### A crystal with a chosen transverse speed of sound from among crystals of two elements

The task is to find one of 11 crystals of two elements whose transverse speed of sound is 1.29 km/s, within 0.10 km/s. The transverse speed of sound is obtained from calculations with PBE+D3 in CP2K, made for a single candidate at a time.

The table below gives the mean nearest-neighbour distance of every candidate, taken from earlier calculations.

<table>
<tr><th>candidate</th><th>mean nearest-neighbour distance (Å)</th></tr>
<tr><td>InN (zinc blende)</td><td>2.185</td></tr>
<tr><td>AgI (rock salt)</td><td>3.057</td></tr>
<tr><td>InP (zinc blende)</td><td>2.571</td></tr>
<tr><td>CdO (rock salt)</td><td>2.386</td></tr>
<tr><td>BAs (zinc blende)</td><td>2.076</td></tr>
<tr><td>LaHg (CsCl type)</td><td>3.353</td></tr>
<tr><td>BaLi2 (P6/mmm)</td><td>3.360</td></tr>
<tr><td>GaN (zinc blende)</td><td>1.967</td></tr>
<tr><td>BaHg (CsCl type)</td><td>3.590</td></tr>
<tr><td>CdSe (rock salt)</td><td>2.845</td></tr>
<tr><td>SrCd (CsCl type)</td><td>3.507</td></tr>
</table>

Earlier results for crystals of two elements show that those with a larger mean nearest-neighbour distance mostly have a lower transverse speed of sound. This guides the choice among the candidates.

Taking InN as the first candidate, we obtain a transverse speed of sound of 2.78 km/s. This is too high, so a crystal with a larger mean nearest-neighbour distance comes next: AgI, whose mean nearest-neighbour distance is 3.057 Å. It gives 1.33 km/s. That agrees with 1.29 km/s within the tolerance, so this crystal is the one we were looking for.